Using VASP with PBE, I went through 10 crystals of space group P4_2/nmc one at a time to find one with a minimum direct gap of 2.83 eV, within 0.10 eV.

Earlier calculations give the volume per atom of every candidate, listed below.

| candidate | volume per atom (Å³) |
|---|---|
| HfS2 | 20.4 |
| Li6CdO4 | 10.1 |
| Li6ZnO4 | 9.2 |
| ZrSe2 | 24.3 |
| Li6HgO4 | 10.4 |
| SnO2 | 11.9 |
| TiO2 | 10.2 |
| ZrO2 | 11.6 |
| HfO2 | 11.2 |
| ZrS2 | 20.8 |

The choice leans on earlier results for crystals of space group P4_2/nmc, where a larger volume per atom has mostly meant a smaller minimum direct gap.

1. I started with ZrS2, which gives a minimum direct gap of 0.91 eV.
2. Too low. Going to a smaller volume per atom, I picked SnO2 (11.9 Å³), which gives 0.79 eV.
3. Against the rule of thumb, SnO2 moved away from the target. Volume per atom is a guide, not the whole story. Since the value is too low, Li6ZnO4 is tried next, having a smaller volume per atom of 9.2 Å³. It yields 3.60 eV.
4. The last two results, joined by a straight line, point to a volume per atom of about 9.9 Å³. Among the candidates left, Li6CdO4 is nearest, with 10.1 Å³, and gives 2.76 eV.

This result fits, so this crystal is the answer and the search ends.